The question is which biaxial strain in the (10-10) plane gives Al3CuIr (P3m1) a volume per atom of 14.930 Å³, to within 0.040 Å³. I answered it with PBE calculations in CP2K. Runs are only available at -3.6, -2.4, -1.2 and 0 %.

Starting at 0 %: 15.656 Å³. Since stretching a crystal usually gives it more volume and the value so far is too high, −1.2 % is the next setting to try. It gives 15.410 Å³. Drawing a straight line through the last two results gives about −3.5 %. At −3.6 %, the closest setting, the result is 14.954 Å³. 14.954 Å³ at −3.6 % is close enough to 14.930 Å³. That took three runs.